This entry searches 13 crystals of space group R3m for one with a minimum direct gap of 4.368 eV, within 0.100 eV. Each candidate is calculated in turn with PBEsol in Quantum ESPRESSO. The table below gives the known mean atomic mass for each candidate.

<table>
<tr><th>candidate</th><th>mean atomic mass (u)</th></tr>
<tr><td>Li3AgPCl</td><td>33</td></tr>
<tr><td>InSiP</td><td>58</td></tr>
<tr><td>MgCd3SeS3</td><td>67</td></tr>
<tr><td>B2AsP</td><td>32</td></tr>
<tr><td>Si3Ge4</td><td>54</td></tr>
<tr><td>MgAlInO4</td><td>33</td></tr>
<tr><td>MgZnTeSe</td><td>74</td></tr>
<tr><td>KBrO3</td><td>33</td></tr>
<tr><td>CaTi2PbO6</td><td>44</td></tr>
<tr><td>BaCaBr2F2</td><td>63</td></tr>
<tr><td>ScAlIn2N4</td><td>45</td></tr>
<tr><td>Al4Sb3P</td><td>63</td></tr>
<tr><td>K2BrClO6</td><td>29</td></tr>
</table>

The choice here is guided by earlier results for crystals of space group R3m, where a higher mean atomic mass has mostly come with a smaller minimum direct gap.

The first candidate is Al4Sb3P, and its minimum direct gap comes out as 0.277 eV.

That is below the target. Next comes K2BrClO6, with a lower mean atomic mass of 29 u, and it gives 4.326 eV.

The result falls within the tolerance, so this crystal is the answer and no more candidates need checking.